The aim is to find, among 13 crystals of three elements, a crystal whose band gap is 0.932 eV to within 0.090 eV. Candidates are calculated one after another using PBE+D4 in CP2K. The structures used here are those obtained from an earlier relaxation with PBE. Each candidate is listed below together with its known mean atomic mass.

| candidate | mean atomic mass (u) |
|---|---|
| AlGa5As6 (R3) | 68.76 |
| Hg2SeS (P3m1) | 128.05 |
| GaIn2N3 (P3m1) | 56.90 |
| AlGaO3 (C2/m) | 28.94 |
| Zn3SeS2 (C222) | 56.54 |
| Al2InSb3 (P3m1) | 89.01 |
| Ga5As2P3 (I-4m2) | 59.14 |
| Na2CuF4 (P2_1/c) | 26.50 |
| GaInO3 (R32) | 46.51 |
| AlGa4P5 (Imm2) | 46.07 |
| In2SbP (R-3m) | 95.59 |
| Ga4SeS5 (P1) | 51.82 |
| MgZn4S5 (R3m) | 44.61 |

Among crystals of three elements, a higher mean atomic mass has in earlier results mostly gone together with a smaller band gap. The search makes use of this tendency.

For the first candidate, AlGa4P5, the band gap comes out as 1.668 eV.

Since the value exceeds the target, the next candidate has a higher mean atomic mass. This is Ga5As2P3 (59.14 u), which yields 0.914 eV.

This is the crystal that was sought, and the search ends here.